Control of the Fermi velocity of PtRu (R-3m) by biaxial strain in the (0001) plane

We searched for the biaxial strain in the (0001) plane at which the Fermi velocity of PtRu (R-3m) equals 4.541 ×10⁵ m/s to within 0.008 ×10⁵ m/s. All runs used r2SCAN as implemented in VASP 6.6.1. The calculations are limited to -0.5, 0, +0.5 and +1 %.

At 0 %, the first calculation gave 4.483 ×10⁵ m/s. The result fell short of the target. A second run at +1 % was needed to see which way to move, and it gave 4.579 ×10⁵ m/s.

The last two runs define a straight line that meets the target at roughly +0.60 %. The nearest setting we could use was +0.5 %, and it gave 4.536 ×10⁵ m/s. This meets the tolerance. In total, the search required three runs.